Finding the biaxial strain in the (001) plane at which K2Au3 (Immm) has the desired mean nearest-neighbour distance

Calculations with r2SCAN, run in VASP 6.6.1, are used to find the biaxial strain in the (001) plane that gives K2Au3 (Immm) a mean nearest-neighbour distance of 3.0285 Å within 0.0030 Å. Runs can be carried out at the following settings only: 0, +1.2, +2.4 and +3.6 %.

The search begins at +3.6 %, with a result of 3.0447 Å. It is known that stretching a crystal usually moves its atoms apart. With the current value too high, this points to +1.2 % as the next setting, which gives 3.0095 Å. From a straight line through the last two points, about +2.5 % is expected to meet the target. The nearest setting is +2.4 %, and it gives 3.0269 Å. The result lies within the tolerance of the target value, so the search is complete after three runs.